This section determines, by PBE calculations in VASP, the biaxial strain in the (0001) plane for which the strain normal to the plane of ZnS (P6_3mc) is -0.47 %, within 0.09 %. Runs are restricted to the settings -1.6, -0.8, +0.8 and +1.6 %.

A first calculation at +1.6 % gives a value of -0.92 %. At this stage the result was too low. It is known that a crystal that is stretched in a plane usually gets thinner across it. Accordingly, the search moved to -0.8 %, where the calculated value was 0.46 %. Drawing a straight line through the two latest results gives about +0.82 % for the target. The run is made at +0.8 %, the nearest available setting, and yields -0.46 %. This result lies within the tolerance, and the search ended.